### Candidate selection for a required volume per atom among crystals of two elements

We require a crystal, from 13 crystals of two elements, whose volume per atom is 21.86 Å³ (tolerance 0.70 Å³). Each candidate is calculated in turn with VASP 6.6.1 at the PBE level.

Known values of mean atomic mass for the candidates are as follows.

\begin{tabular}{lrr}
\hline
candidate & structure & mean atomic mass (u) \\
\hline
TaAg3 & Cu3Au type & 126.1 \\
Si2Se & Pnnm & 45.0 \\
BSe2 & cubic Laves & 56.3 \\
HgTe & wurtzite & 164.1 \\
CuGe3 & Cu3Au type & 70.4 \\
ZrH & R-3m & 46.1 \\
SbS3 & Im-3m & 54.5 \\
MoN2 & CdI2 type & 41.3 \\
Sc3Ta & P6/mmm & 79.0 \\
Be3S2 & R-3m & 18.2 \\
Cd3Cl2 & R-3c & 81.6 \\
Be3Te4 & R-3m & 76.8 \\
LiCl & P-3m1 & 21.2 \\
\hline
\end{tabular}

For crystals of two elements, previous results indicate that the volume per atom is mostly larger where the mean atomic mass is higher. The choice of the next candidate follows this trend.

First candidate: SbS3, giving a volume per atom of 20.83 Å³.

The value falls short of the target. We therefore moved to BSe2, whose mean atomic mass is higher at 56.3 u, and obtained 21.54 Å³.

That matches the target of 21.86 Å³, so this is the crystal being looked for.